Selection of a crystal by maximum zone-centre phonon frequency without LO shift from crystals of two elements

Calculations with HSE06+D3(BJ) in the unnamed plane-wave code are made for one candidate at a time, to find which of 10 crystals of two elements has a maximum zone-centre phonon frequency without LO shift of 383 cm⁻¹ within 40 cm⁻¹.

The mean atomic mass of each candidate is already known and is listed below.

| candidate | structure | mean atomic mass (u) |
|---|---|---|
| C5F4 | P2_1/c | 15.12 |
| GaSe | C2/m | 74.35 |
| TaO2 | CdI2 type | 70.98 |
| SiO2 | CdI2 type | 20.03 |
| HfO2 | CdI2 type | 70.16 |
| SnS2 | P6_3/mmc | 60.94 |
| SnS2 | R-3m | 60.94 |
| SO2 | Aea2 | 21.35 |
| GeO2 | CdI2 type | 34.88 |
| SnO2 | CdI2 type | 50.24 |

Among crystals of two elements, a lower maximum zone-centre phonon frequency without LO shift is mostly seen where the mean atomic mass is higher, according to earlier results. This guides the selection.

The first candidate is SiO2, for which a maximum zone-centre phonon frequency without LO shift of 879 cm⁻¹ is obtained. The value lies above the target. The next candidate, SnO2, has a higher mean atomic mass (50.24 u) and yields 541 cm⁻¹. The result exceeds the target, and a candidate with a higher mean atomic mass is therefore chosen, namely SnS2 (P6_3/mmc) (60.94 u). It yields 387 cm⁻¹. This crystal matches the target of 383 cm⁻¹, and the search is stopped.